Which of 15 crystals of space group C2 has a band gap of 4.12 eV, within 0.20 eV? The band gap is calculated with WC in GPAW for one candidate at a time. The structures used here had been relaxed beforehand with PBE. The following table gives the known mean atomic mass of each candidate.

| candidate | mean atomic mass (u) |
|---|---|
| KLiTaNbO6 | 41.59 |
| Al5Sb2As3 | 60.32 |
| Al5Sb2P3 | 47.14 |
| Sc4AlInN6 | 33.81 |
| MgHg3Ge2Se8 | 100.22 |
| Mg3HgGe2Se8 | 75.04 |
| Si2SnO6 | 30.10 |
| Si2Ge3Sn6Pb | 99.46 |
| Si2GeO6 | 24.98 |
| TiSi3O8 | 21.68 |
| LiTaNbAgO6 | 48.47 |
| Li4ZrHfO6 | 32.79 |
| Nb4As3P | 78.42 |
| NaLiTaNbO6 | 39.98 |
| ZnAg2SiSe4 | 78.14 |

For crystals of space group C2, earlier results indicate that the band gap is mostly smaller where the mean atomic mass is higher. The search uses this as a guide. The first candidate is LiTaNbAgO6, and its band gap comes out as 2.30 eV. That is too low, so a crystal with a lower mean atomic mass comes next: TiSi3O8, whose mean atomic mass is 21.68 u. It gives 4.33 eV. Linear estimation from the last two results suggests a mean atomic mass of about 24.45 u. Nearest among those left is Si2GeO6, with 24.98 u, which gives 4.55 eV. Contrary to the rule of thumb, Si2GeO6 moved the result away from the target. The mean atomic mass therefore does not decide everything, and the search continues. With the result above the target, Li4ZrHfO6 is chosen for its higher mean atomic mass of 32.79 u. It gives 4.04 eV. The crystal thus meets the target within the tolerance, and the search ended.